For ZrHfO4 (P2_1/m), the question was at which strain along [100] under uniaxial stress its mean nearest-neighbour distance would equal 2.0598 Å, within 0.0004 Å. It was answered with PBEsol calculations run in VASP. The calculations could be set up only at the following settings: -1, -0.5, 0, +0.5 and +1 %.

At 0 %, the first result was 2.0636 Å.

Since the result was too high and a single run did not show the direction, −0.5 % was tried next. The value there was 2.0657 Å.

From the last two runs, a linear estimate placed the target near +0.90 %. The closest setting that could be used was +1 %, where the value was 2.0596 Å.

Since this lay within the tolerance, the search was complete.